For ZrHfS4 (C2/m), the task is to locate the biaxial strain in the (100) plane that gives a volume per atom of 21.484 Å³, with a tolerance of 0.030 Å³. The runs are done with PBE+D3(BJ) in VASP 6.6.1. The calculations can only be run at the following settings: -1, -0.5, 0, +0.5 and +1 %.

A first calculation at +1 % yields 21.997 Å³. Our current result is too high. We know from physics that stretching a crystal usually gives it more volume. This points to 0 % as the next setting, and the calculation gives 21.651 Å³. The linear estimate from the last two runs is about −0.48 %. The nearest available setting is −0.5 %, and there the value is 21.477 Å³. With this value inside the tolerance, the search is complete after three runs.